This search goes through 12 crystals of space group P6_3/mmc to find one with a density of 18.51 g/cm³ within 0.60 g/cm³. The calculations use PBEsol in VASP, one crystal at a time.

Known values of the mean atomic mass for the candidates are collected in this table.

| candidate | mean atomic mass (u) |
|---|---|
| V4InC3 | 44.33 |
| Cr3Pt | 87.77 |
| NiRe3 | 154.33 |
| Os3Ge | 160.83 |
| CsO | 74.45 |
| YAlSe3 | 70.56 |
| Zr3Al3C5 | 37.70 |
| CoCN2 | 24.74 |
| Zr2CrN | 62.11 |
| Cu2AuSn3 | 113.37 |
| TiHgN2 | 69.12 |
| In3Co | 100.85 |

For crystals of space group P6_3/mmc, previous results indicate that the density is mostly higher where the mean atomic mass is higher. This trend is used to choose candidates.

A first calculation, for Zr2CrN, yields 6.81 g/cm³. To bring the value up, we go to a higher mean atomic mass. The candidate Os3Ge, at 160.83 u, gives 18.92 g/cm³. It matches the target of 18.51 g/cm³ within the tolerance, and the search stops after two runs.